We are given 11 crystals that contain palladium and wish to find one whose density of states near the Fermi level lies within 0.02 states/eV per atom of 0.17 states/eV per atom. The density of states near the Fermi level is computed for a single candidate at a time, with PW91 in GPAW.

The table lists the candidates together with their mean atomic masses, which are already known.

| candidate | mean atomic mass (u) |
|---|---|
| ZnBe4Pd (F-43m) | 35 |
| FePd3 (Cu3Au type) | 94 |
| Li3Pd (I4/mmm) | 32 |
| K2PdF4 (I4/mmm) | 37 |
| Al2Pd (antifluorite) | 53 |
| NiPdPtRu (Pmmm) | 115 |
| NiPdRuSi6 (P3m1) | 48 |
| PdPtSi (half-Heusler) | 110 |
| NiPdSi (half-Heusler) | 64 |
| PdTe2 (CdI2 type) | 121 |
| AgPdSnSb (P3m1) | 114 |

For crystals that contain palladium, earlier results indicate that the density of states near the Fermi level is mostly higher where the mean atomic mass is higher. We let this steer the search.

We begin with Al2Pd, and its density of states near the Fermi level is found to be 0.39 states/eV per atom. The result is above the target. The next candidate should have a lower mean atomic mass, and ZnBe4Pd, at 35 u, gives 0.17 states/eV per atom. This is the crystal that meets the target of 0.17 states/eV per atom, and we stop after two runs.